The target is a band gap of 2.65 eV for LiCuO (I4/mmm), with a tolerance of 0.02 eV. The share of Li replaced by Na is varied, and each setting is calculated with HSE06+D4 in the unnamed code. The structures used here were relaxed with PBEsol before these calculations were made. Only the values 0, 25, 50, 75 and 100 % can be sampled in the calculations.

At 25 %, the first run gives 2.33 eV.

This is too low. One run does not show which way to go, so a second run is made at 75 %. It gives 2.59 eV.

The value moved toward the target but did not reach it. The next run goes further, to 100 %. It gives 2.66 eV.

This is within the tolerance of the target. The search ends here.

The runs, interpolated, place an exact 2.65 eV at about 96.4 %.